Among 13 crystals that contain zirconium, one with a formation energy of -3.24 eV/atom (tolerance 0.10 eV/atom) is sought. Each candidate is calculated in turn at the r2SCAN level in VASP 6.6.1. Values of mean nearest-neighbour distance for each candidate, from earlier calculations, are listed below.

| candidate | structure | mean nearest-neighbour distance (Å) |
|---|---|---|
| ZrTiSnPb3O9 | Pm | 2.0657 |
| BaSrZr2O6 | Cmcm | 2.2252 |
| ZrCuSiAs | P4/nmm | 2.5877 |
| Ba2Zr4SnPbO12 | Amm2 | 2.1632 |
| ZrHf2TaSi4 | Pmmm | 2.6692 |
| Zr3TiPd4Sn4 | P-43m | 2.7218 |
| ZrV2W3Si3 | Amm2 | 2.5154 |
| ZrHfN2 | P-6m2 | 2.2896 |
| Zr4GeBi7 | Pm | 3.0248 |
| Zr2HfS6 | P-3m1 | 2.5554 |
| MgZrInIr | F-43m | 2.8567 |
| Zr2TiNbSi8 | Pmm2 | 2.5375 |
| ZrNbO4 | Pmn2_1 | 2.0410 |

For crystals that contain zirconium, earlier results indicate that a larger mean nearest-neighbour distance mostly goes with a higher formation energy. The next candidate is chosen on this basis. ZrTiSnPb3O9 is calculated first and gives -2.32 eV/atom. Above target. Next is ZrNbO4, with a smaller mean nearest-neighbour distance (2.0410 Å). Result: -3.22 eV/atom. With this result the target of -3.24 eV/atom is met. This is the crystal sought.